For GaSe (single layer), what biaxial strain in its plane gives a film height of 4.795 Å within 0.006 Å? Calculations with PBE, done in GPAW, will tell us. Keep in mind that the search is limited to the settings -1.2, 0, +1.2 and +2.4 %, because runs can only be carried out at these.

We begin at +2.4 % and obtain 4.755 Å.

With the starting setting at one extreme and its result too low, the remaining options all lay in one direction. Following that direction, +1.2 % was run next and gave 4.796 Å.

This result meets the target within the tolerance, so we stopped the search at this point.